Which of 12 crystals that contain iron has a mean nearest-neighbour distance of 2.43 Å, within 0.03 Å? We calculate the mean nearest-neighbour distance for one candidate at a time, with AM05 in SIESTA. For each candidate we already know the mean atomic mass:

```
candidate     structure  mean atomic mass (u)
K2FeCuH6         P4/mmm                    20
FeBr2            rutile                    72
Sr2FeWSe6         Fm-3m                    89
Fe2Co              Fmmm                    57
LiFe2CuO6           R32                    28
FeNi             P4/mmm                    57
Zn13Fe             C2/m                    65
Fe4Co3Pt         P4/mmm                    74
Fe3Au        Cu3Au type                    91
MnFe2              Fmmm                    56
K2FeCuCl6        P4/mmm                    41
TiFeSb     half-Heusler                    75
```

The mean atomic mass helps us here. In earlier results for crystals that contain iron, crystals with a higher mean atomic mass mostly also had a larger mean nearest-neighbour distance.

1. We begin with LiFe2CuO6 and obtain 1.86 Å.
2. This lies below the target. So we move to a higher mean atomic mass. TiFeSb has 75 u and gives 2.55 Å.
3. A linear estimate through the two most recent results gives a mean atomic mass of about 67 u. Of the candidates still available, Zn13Fe lies nearest at 65 u, and its result is 2.48 Å.
4. The result is too high. A crystal with a lower mean atomic mass should help. We choose Fe2Co, at 57 u, and get 2.41 Å.

With this crystal the search is complete.